### Search over strain along [0001] under uniaxial stress for a given minimum optical phonon frequency in Si3Sn (R3m)

Calculations with RPBE in SIESTA 5.4.2 serve to determine the strain along [0001] under uniaxial stress at which Si3Sn (R3m) reaches a minimum optical phonon frequency of 75.6 cm⁻¹, within 0.7 cm⁻¹. The accessible settings are limited to -3, -1.5, 0, +1.5 and +3 %, and no intermediate values can be run.

The search starts at 0 %, which gives 82.6 cm⁻¹. The result lies above the target, but one run cannot tell which way to move. At -3 %, the second run gives 75.8 cm⁻¹. This meets the target: at -3 % the result is 75.8 cm⁻¹, after two runs in total.